Problem: determine the strain along [0001] under uniaxial stress that gives Al3SbAs2 (P3m1) a mean nearest-neighbour distance of 2.4754 Å ± 0.0010 Å. Method: r2SCAN+D3(BJ), as run in GPAW 26.7.0. The admissible settings are -1.5, -0.75, 0, +0.75 and +1.5 %, and no values between them are computed.

Starting at 0 %, the calculation gives 2.4827 Å.
So far the value is too high. It is known that stretching a crystal usually moves its atoms apart. The search therefore moves to −0.75 %, with the result 2.4760 Å.
The target is reached within the tolerance after two runs, and the search ends here.